The aim is to find the pressure at which LiCuS (half-Heusler) has a volume per atom of 12.63 Å³, to within 0.08 Å³. Each run uses PBEsol in VASP. Results can be obtained at 0, 4, 8 and 12 GPa, but not at intermediate settings.

At 12 GPa, the starting point, the result is 12.20 Å³. So far the result is too low. It is known that pressure lowers the volume per atom. The search therefore moves to 4 GPa, which gives 13.11 Å³.

A linear estimate from the last two results puts the target near 8.2 GPa. The closest setting available, 8 GPa, gives 12.61 Å³. This is within the tolerance, and the search ends.